Task: find the pressure at which the lattice parameter a of Sr2TiRuO6 (P4/mmm) reaches 3.897 Å within 0.002 Å, using PET-OMat-S calculations in UPET 0.3.1. Only the settings 0, 2, 4 and 6 GPa are available for runs.

Start at 0 GPa, which gives 3.942 Å. Pressure usually shortens the lattice parameters. With the value too high, the search moves to 4 GPa, which gives 3.910 Å. The last two runs, joined by a straight line, point to about 5.6 GPa. At 6 GPa, the closest available, the result is 3.896 Å. This lies within the tolerance. Done after three runs.